Among 9 crystals of space group R3m, a crystal with a band gap of 5.3 eV within 0.1 eV is sought. The band gap is calculated for one candidate at a time, with PBEsol in FLEUR. Structural relaxation had been carried out separately, with PBE, prior to these calculations.

Values of mean atomic mass, already known, are tabulated for the candidates below.

\begin{tabular}{lr}
\hline
candidate & mean atomic mass (u) \\
\hline
Mg2Zn3O5 & 32.47 \\
SiC & 20.05 \\
LiAlO2 & 16.48 \\
CrAgSe2 & 79.45 \\
GaInAs2 & 83.60 \\
TaNbCN & 74.97 \\
ScAlSb2 & 78.86 \\
Mg2Zn2CdO5 & 37.18 \\
GeSnTeSe & 99.48 \\
\hline
\end{tabular}

For crystals of space group R3m, earlier results indicate that the band gap is mostly smaller where the mean atomic mass is higher. Candidates are chosen accordingly. The band gap of SiC, taken first, comes out as 1.8 eV. A lower mean atomic mass is sought because the last value is too low. The candidate LiAlO2 (16.48 u) is taken and gives 5.3 eV. The target of 5.3 eV is met, so this is the crystal that was looked for.